Goal: pick, from 13 crystals with the cubic Laves structure, a crystal with a density of 15.3 g/cm³ within 0.4 g/cm³. The density comes from r2SCAN runs in the unnamed code, one candidate at a time. The mean atomic mass is known beforehand for each candidate:

| candidate | mean atomic mass (u) |
|---|---|
| CsBi2 | 184 |
| CaPt2 | 143 |
| LaIr2 | 174 |
| ZrMo2 | 94 |
| NaIn2 | 84 |
| YAl2 | 48 |
| SrAl2 | 47 |
| YIr2 | 158 |
| TaV2 | 94 |
| Cu2Sn | 82 |
| NbCo2 | 70 |
| HfZn2 | 103 |
| ScIr2 | 143 |

Within crystals with the cubic Laves structure, a higher mean atomic mass mostly means a higher density, as earlier results show. This trend steers the selection.

1. The search begins with CaPt2. Its density comes out at 12.8 g/cm³.
2. Below target. Next comes LaIr2, with a higher mean atomic mass (174 u), and the result is 15.2 g/cm³.

This crystal fits the target of 15.3 g/cm³, and the search stops here.